# Dependence of the volume per atom of LaSF (P4/nmm) on biaxial strain in the (001) plane

At what biaxial strain in the (001) plane does the volume per atom of LaSF (P4/nmm) come to 19.0 Å³, within 0.1 Å³? Calculations with PBEsol in Quantum ESPRESSO answer this. The runs are restricted to -1.5, 0, +1.5 and +3 %.

A first calculation at 0 % yields 18.5 Å³.

It is known that stretching a crystal usually gives it more volume. As the value obtained so far is too low, +3 % is chosen next and yields 19.0 Å³. This meets the target within the tolerance and concludes the search.